## Using thickness of a film with (11-20) faces to steer Ti (P6/mmm) toward a chosen density of states near the Fermi level

The aim is to find the thickness of a film with (11-20) faces at which Ti (P6/mmm) has a density of states near the Fermi level of 1.872 states/eV per atom, to within 0.040 states/eV per atom. The runs use PBEsol in VASP. The settings available for the runs are 4.5, 6.8, 9 and 11.3 Å, and no others.

Run one is at 4.5 Å. It gives 2.216 states/eV per atom. The value from the first run, made at the extreme setting, is too high. With only one direction left, we take 6.8 Å next. The result is 1.879 states/eV per atom. The value lies within the tolerance of the target, so no further runs are needed.